The task is to pick from 12 crystals of space group P6_3mc one whose minimum direct gap is 1.36 eV, to within 0.10 eV. I run LDA calculations in CP2K 2026.2 for one candidate after another.

Earlier calculations give the volume per atom of each candidate, as listed below.

| candidate | volume per atom (Å³) |
|---|---|
| MoTeSe | 22.0 |
| KSnAs | 29.4 |
| ZrS2 | 21.3 |
| GaS | 20.6 |
| ZnS | 18.7 |
| KSnSb | 34.1 |
| MgCdSe2 | 26.7 |
| Al2TeSe | 27.1 |
| GeC | 11.4 |
| GaInS2 | 22.8 |
| MgS | 22.4 |
| SnSeS | 23.0 |

Earlier results for crystals of space group P6_3mc show that those with a larger volume per atom mostly have a smaller minimum direct gap. I use this to choose the next candidate.

For KSnSb, my first candidate, I obtain 0.38 eV. The value is too low, so the next candidate is KSnAs, with a smaller volume per atom of 29.4 Å³. It yields 0.48 eV. To bring the value up I need a smaller volume per atom, so I calculate SnSeS (23.0 Å³) and find 0.82 eV. The straight line through the last two results crosses the target at a volume per atom of about 12.8 Å³. I therefore calculate GeC (11.4 Å³), which gives 3.80 eV. I draw a straight line through the last two results. It meets the target at a volume per atom near 20.9 Å³, so I take GaS, with 20.6 Å³, and get 1.54 eV. A linear estimate from the last two results gives a volume per atom of about 21.3 Å³. The closest remaining candidate is ZrS2 (21.3 Å³), which yields 1.31 eV. That matches the target of 1.36 eV within the tolerance, so I stop here.